Using PBEsol in VASP, we look for the pressure that gives Si3Ge (R3m) a change in volume per atom of -3.102 %, within 0.100 %. Only a discrete set of settings can be examined here, namely 1, 2, 3 and 4 GPa.

We begin at 1 GPa and obtain -1.107 %. The first run used a setting at one end of the available range, and its value came out too high. Only the settings on one side of it therefore remain, and the next is 3 GPa, which gives -3.144 %. The result meets the target of -3.102 % within the tolerance, which ends the search after two runs. Between the runs, interpolation puts the point where the value is exactly -3.102 % at about 2.96 GPa.